**Finding the isotropic strain that gives BaZrO3 (cubic perovskite) a chosen pressure**

Using PBE in the unnamed plane-wave code, we will search for the isotropic strain at which the pressure of BaZrO3 (cubic perovskite) comes to 12.4 GPa, allowing a deviation of 0.7 GPa. Keep in mind that runs can only be done at the following settings: -3, -2.4, -1.8, -1.2 and -0.6 %.

The first calculation, at -1.2 %, gives 5.9 GPa. So far the value is too low. Since compressing the lattice raises the pressure, the next setting should lie on the side this points to, so we try -1.8 %. It gives 9.2 GPa. A straight line through the last two runs reaches the target at about -2.38 %. The nearest available setting is -2.4 %, which gives 12.8 GPa. This result is close enough to the target of 12.4 GPa, and the search stops here after three runs.

Below, each run from the steps above appears once, in the same order as in the text.

```
strain (%)  pressure (GPa)
-1.2                   5.9
-1.8                   9.2
-2.4                  12.8
```